I looked for the pressure that brings the band gap of Sr2ZnWO6 (Fm-3m) to 2.999 eV, within 0.006 eV, using rev-vdW-DF2 in CP2K and trying one setting after another. Bear in mind that the calculations can be set up at 0, 2, 4 and 8 GPa and at no other settings.

My starting point was 2 GPa, and the result there was 3.027 eV. This was above the target, but with only one run I could not tell which direction to take, so I tried 0 GPa next and got 3.058 eV. On a straight line through the previous two points the target falls at about 3.8 GPa. Taking the nearest setting, 4 GPa, gave 2.997 eV. Since this lies within the tolerance, the search was complete after three runs.